At which strain along [1-100] under uniaxial stress does the uniaxial stress of TiMoCN (P3m1) equal 5.04 GPa, within 0.50 GPa? The question is answered by AM05 calculations in SIESTA. Runs are restricted to the settings -1, -0.5, +0.5 and +1 %.

The initial run is made at +0.5 % and gives 2.48 GPa. At this stage the result was too low. It is known that more stretching needs more tensile stress. Accordingly, the search moved to +1 %, where the calculated value was 4.73 GPa. This result lies within the tolerance, and the search ended.